# Finding the biaxial strain in the (100) plane that gives MoB (Cmcm) the minimum optical phonon frequency we want

Which biaxial strain in the (100) plane gives MoB (Cmcm) a minimum optical phonon frequency of 154.53 cm⁻¹, to within 1.00 cm⁻¹? We find out by calculating with MACE-MPA-0 in MACE. We can only run calculations at 0, +1.2, +2.4 and +3.6 %, so those are the settings we have to work with.

At 0 %, our first calculation gives 172.53 cm⁻¹.

Starting at an end of the range, we get a value that is too high. That leaves one direction to search in. +2.4 % comes next and gives 154.03 cm⁻¹.

At +2.4 % we get 154.03 cm⁻¹, which meets the target of 154.53 cm⁻¹, after two runs in all.

We can interpolate between the runs to find where exactly 154.53 cm⁻¹ falls: at about +2.34 %.